The question here is at which strain along [0001] under uniaxial stress the mean nearest-neighbour distance of CrSi2 (P6_222) reaches 2.4356 Å, within 0.0020 Å. We answer it with PBEsol calculations in VASP. The available settings for this search are -1, -0.5, 0, +0.5 and +1 %, so the answer has to be taken from these alone.

A first calculation at 0 % gives a value of 2.4534 Å. Because stretching a crystal usually moves its atoms apart, a result that is too high tells us which side of the range to try next. We therefore choose -0.5 % and obtain 2.4451 Å. Based on a linear estimate through the last two runs, the target should lie at about -1.07 %. At -1 %, the nearest available setting, the result is 2.4369 Å. The result is close enough to the target of 2.4356 Å, and the search stops after three runs.